The task was to identify, among 11 crystals of space group I4/mmm, a crystal with a mean nearest-neighbour distance of 1.9740 Å ± 0.0500 Å. I calculated candidates one by one using PBE in VASP 6.6.1. Known mean atomic mass of the candidates:

```
candidate,mean atomic mass (u)
ZrCd2,105
Li4AgF5,23
Cd3SnTe4,121
LuNi2B2C,54
NaAgO,49
BaCo2As2,81
CsAuI3,142
VW4Si10,71
Nb2CN,53
Li2PdH4,18
MnPd3,94
```

For crystals of space group I4/mmm, earlier results show that a higher mean atomic mass mostly goes with a larger mean nearest-neighbour distance, and I choose the next candidate on that basis. I began with Cd3SnTe4, whose mean nearest-neighbour distance I calculated as 3.0734 Å. Since the value exceeds the target, I took Li4AgF5, whose mean atomic mass is lower at 23 u. The result was 1.9645 Å. That matches the target of 1.9740 Å within the tolerance, so this is the crystal I was after.